Searching crystals that contain niobium for a desired formation energy

Among 13 crystals that contain niobium, we look for one with a formation energy of -0.60 eV/atom, within 0.04 eV/atom, calculating the formation energy with optB88-vdW in CP2K for one candidate at a time.

We start from the mean atomic mass, known in advance for all candidates:

| candidate | structure | mean atomic mass (u) |
|---|---|---|
| NbSbCl8 | Cmmm | 50 |
| YNbCu2Si4 | P4mm | 53 |
| Ti2NbMoC4 | R3m | 42 |
| Nb3W4 | Cm | 145 |
| NbMo3 | P4/mmm | 95 |
| Na2TaNbS6 | R3 | 51 |
| NbSnSe3S | P3m1 | 80 |
| NbSnS4 | P-6m2 | 57 |
| Nb2Pd3Se8 | Pbam | 87 |
| TaNb5 | F-43m | 108 |
| ZrNb2IrSi4 | Pm | 73 |
| Ta3Nb2Si5 | Immm | 87 |
| LaLuNb2S8 | I-4 | 63 |

For crystals that contain niobium, earlier results indicate that the formation energy is mostly higher where the mean atomic mass is higher. We rely on this when choosing candidates. The search starts with Ti2NbMoC4, which gives -0.68 eV/atom. Since the value is too low, the next candidate should have a higher mean atomic mass. We chose NbSbCl8, with 50 u, and found -1.16 eV/atom. Against expectation, the value for NbSbCl8 moved away from the target, so the mean atomic mass is only part of the picture. We continue nonetheless. Being below the target, this calls for a candidate with a higher mean atomic mass. Nb2Pd3Se8, at 87 u, gives -0.60 eV/atom. This is close enough to -0.60 eV/atom to satisfy the tolerance, and we take this crystal as the result.